**Search for the share of Al replaced by In that gives ScAl3O6 (R3) a target elastic constant C12**

The share of Al replaced by In is to be found at which ScAl3O6 (R3) has an elastic constant C12 of 148.3 GPa, within 1.0 GPa. Calculations are done with MACE-MPA-0+D3(BJ) in MACE. Calculations are possible at 0, 33.3, 66.7 and 100 % and at no other setting.

A first run at 0 % gives 165.6 GPa. An extreme setting was used first and produced a result above the target. Only one side of the range is left to search. 33.3 % gave 157.1 GPa. A straight line through the last two runs reaches the target at about 68 %. The nearest available setting, 66.7 %, gives 148.3 GPa. The target of 148.3 GPa is met within the tolerance. The search is complete after three runs.